Using SevenNet with SevenNet-0, candidates among 10 crystals of space group R3m that contain carbon are calculated one by one until one has a maximum zone-centre phonon frequency without LO shift of 843 cm⁻¹, within 10 cm⁻¹.

For each candidate the table gives the mean atomic mass, which is known beforehand.

```json
[
  {"candidate": "HfTiC", "mean atomic mass (u)": 79.5},
  {"candidate": "KAsCO", "mean atomic mass (u)": 35.5},
  {"candidate": "Si3GeSnC3", "mean atomic mass (u)": 39.0},
  {"candidate": "TiMoCN", "mean atomic mass (u)": 42.5},
  {"candidate": "K5AuCS", "mean atomic mass (u)": 54.6},
  {"candidate": "HfMoCN", "mean atomic mass (u)": 75.1},
  {"candidate": "Si3C", "mean atomic mass (u)": 24.1},
  {"candidate": "TaSi4C5", "mean atomic mass (u)": 35.3},
  {"candidate": "TaNbSiC", "mean atomic mass (u)": 78.5},
  {"candidate": "ZrMoCN", "mean atomic mass (u)": 53.3}
]
```

Among crystals of space group R3m that contain carbon, a higher mean atomic mass mostly goes with a lower maximum zone-centre phonon frequency without LO shift, according to earlier results. The choice follows this.

1. For HfTiC, taken first, the maximum zone-centre phonon frequency without LO shift is 542 cm⁻¹.
2. The result lies below the target. The next candidate therefore has a lower mean atomic mass: HfMoCN, at 75.1 u, which gives 529 cm⁻¹.
3. The result for HfMoCN moved away from the target, against the rule of thumb. So the mean atomic mass is not all that counts. To bring the value up, K5AuCS is chosen (mean atomic mass 54.6 u, lower). Result: 471 cm⁻¹.
4. The rule of thumb fails for K5AuCS: its result lies further off. The mean atomic mass is only a rough guide. To bring the value up, Si3GeSnC3 is chosen (mean atomic mass 39.0 u, lower). Result: 850 cm⁻¹.

This crystal fits the target, and the search ends after four runs.